MgZn3O4 (Pm): share of Zn replaced by Cd for a specified density

Task: find the share of Zn replaced by Cd at which the density of MgZn3O4 (Pm) reaches 5.764 g/cm³, within 0.040 g/cm³. Calculations with MACE-MPA-0+D3(BJ) in MACE answer this. The answer must come from runs at 0, 16.7, 50, 83.3 and 100 %, since these are the only settings that can be computed.

The first run, at 16.7 %, gives 5.085 g/cm³. The first value was too low. A run at 83.3 %, made to find the direction, gives 5.670 g/cm³.

From a straight line through the last two points, the target lies near 94 %. At 100 %, the nearest setting, the result is 5.768 g/cm³. This is close enough to 5.764 g/cm³. The search is complete.